The aim is a Young's modulus of 52.4 GPa for BaS (rock salt), within 0.4 GPa. The share of S replaced by Se required is searched for with PET-OMAD-S in UPET 0.3.1. Calculations are available for 0, 25, 50, 75 and 100 % only.

At 25 %, the first run yields 59.6 GPa.

As the result is too high and its dependence on the setting is not yet known, 0 % is tried as a second point. It yields 60.7 GPa.

A step in the wrong direction was made, and the search therefore continues at 75 %, on the other side, giving 54.1 GPa.

A linear estimate from the last two runs places the target at about 94 %, so the nearest available setting, 100 %, is used. It gives 52.5 GPa.

With this, the tolerance is satisfied. In total, four runs were made.